Calculations at the MS-B86bl level in VASP were used to locate the biaxial strain in the (001) plane at which HfO2 (Pnma) attains a band gap of 3.737 eV, to within 0.007 eV. Runs can be carried out only at -2.4, -1.2, 0, +1.2 and +2.4 %, with no intermediate settings.

The search starts at 0 % with a result of 3.692 eV. Being too low, this value called for a second run to establish the direction, and at +2.4 % we find 3.758 eV. A straight line through the last two runs reaches the target at about +1.6 %. The nearest available setting is +1.2 %, which gives 3.725 eV. The target of 3.737 eV lies between the results for the neighbouring settings +1.2 % and +2.4 %, but neither result is within the tolerance. The closer of the two is +1.2 %, with 3.725 eV, and a straight line between the two results reaches the target at about +1.6 %.